**Screening crystals that contain tin for a target mean nearest-neighbour distance**

The task in this entry is to find, among 12 crystals that contain tin, one whose mean nearest-neighbour distance is 2.883 Å within 0.020 Å. Each candidate is calculated separately with PET-MAD-S 1.6 in UPET.

For every candidate I already have the mean atomic mass, as the following table shows.

```
candidate           mean atomic mass (u)
SnPbF4 (P4/mmm)                       67
NaSnHBr2 (P4/mmm)                     61
CdSnTeS (P4/mmm)                      98
Hf3SnSe8 (C2/m)                      107
Ni3Sn (P6_3/mmc)                      74
Mg3ZnSi2Sn2N8 (C2)                    34
Ge2Sn3 (P4/mbm)                      100
SnPb4Te5 (I4/mmm)                    159
MgCdSn2PbS5 (Amm2)                    74
GeSn2Te2Se (P-3m1)                   107
ZnSnP2 (I-42d)                        62
ZrHf2SnS8 (C2/m)                      69
```

Earlier results for crystals that contain tin show that those with a higher mean atomic mass mostly have a larger mean nearest-neighbour distance, and I use this to guide the choice.

For NaSnHBr2, the first candidate, the result is 2.675 Å. To bring the value up I take MgCdSn2PbS5, whose mean atomic mass of 74 u is higher. It yields 2.645 Å. This goes against the rule: MgCdSn2PbS5 lies further from the target than before. So mean atomic mass alone does not settle the matter, and I continue. Since the result lies below the target, I choose a candidate with a higher mean atomic mass. It is Ge2Sn3 (100 u), and the result is 3.001 Å. A straight line through the last two results puts the target at a mean atomic mass of about 91 u. Of the candidates left, CdSnTeS comes nearest with 98 u, and it gives 2.884 Å. The search is complete after four runs, since this is the crystal sought.